Which of these 13 point defects in crystals that contain indium reaches a maximum gap near the Fermi level of 0.737 eV, to within 0.080 eV? Candidates were calculated one by one, PBE in VASP.

Known distances to the site's neighbours from earlier calculations, per candidate:

```
candidate   crystal structure                      defect  mean distance to neighbours (Å)
Sc5In3N8                   Cm  Al-doped, cell of 32 atoms                            2.177
Al2GaInP4                  Pm                    6.25% Ge                            2.503
Y6ScInN8                 C2/m  Zr-doped, cell of 32 atoms                            2.328
GaInBi2O6                  R3  Cd-doped, cell of 30 atoms                            2.236
Al3Ga2InN6                 Cm  Si-doped, cell of 24 atoms                            1.793
Sc2AlInO6                  R3   W-doped, cell of 40 atoms                            2.131
AlInS3                    R3c  Ge-doped, cell of 30 atoms                            2.571
Sc2GaInO6                  R3  Cd-doped, cell of 40 atoms                            2.270
AlGa3In2P6                 Cm                      25% Cd                            2.533
Al2InN3                Cmc2_1  Hg-doped, cell of 36 atoms                            2.323
Ga5InN6                    R3   C-doped, cell of 24 atoms                            2.020
AlInO3                    R32   W-doped, cell of 40 atoms                            2.133
Sc3In2N5                 C2/m  Ti-doped, cell of 30 atoms                            2.199
```

For point defects in crystals that contain indium, previous results show a trend: larger distance to the site's neighbours, mostly smaller maximum gap near the Fermi level. The choice of candidates follows it.

W-doped AlInO3 first: 2.252 eV. That is above target. Next is Ge-doped AlInS3, with a larger distance to the site's neighbours of 2.571 Å. Result: 0.667 eV. This crystal meets the target within the tolerance. Total: two runs.